Calculations with PBEsol in ABINIT 10.8.3, done for one candidate at a time, are used to find which of 10 crystals of space group Cm has a band gap of 1.4 eV, within 0.1 eV. Structural relaxation preceded the calculations and was done with PBE. For each candidate, the table gives the known mean atomic mass.

| candidate | mean atomic mass (u) |
|---|---|
| In2SiGeO7 | 40 |
| ZnHg2Te2S | 126 |
| Hf2TaVC2 | 102 |
| ZnIn4SnN6 | 61 |
| Si4GeC5 | 25 |
| Li4SiGeS6 | 27 |
| GaInN2 | 53 |
| MgZnCd6Se5S3 | 78 |
| Sc2SiGeO7 | 28 |
| AlGaInP3 | 51 |

Earlier results for crystals of space group Cm show that those with a higher mean atomic mass mostly have a smaller band gap. This guides the choice of candidates.

The first candidate is GaInN2, with a band gap of 0.3 eV.

Since the result is too low, the next candidate has a lower mean atomic mass. Si4GeC5, with 25 u, gives 1.3 eV.

That is close enough to 1.4 eV, so the search stops after two runs.